**Tuning the minimum direct gap of GeSn3O8 (C2/m) by strain along [100] under uniaxial stress**

At which strain along [100] under uniaxial stress does the minimum direct gap of GeSn3O8 (C2/m) reach 0.37 eV, within 0.01 eV? We answer this with PBEsol calculations in SIESTA. The crystal structures were relaxed with PBE before these calculations. The choice of settings is limited to -4.5, -3, -1.5 and 0 %.

We start at 0 % and obtain 0.28 eV. The first result, taken at an end of the range, was too low. This leaves only one direction open. Running with -1.5 % gives 0.37 eV. The value is close enough to the target, so the search ends after two runs.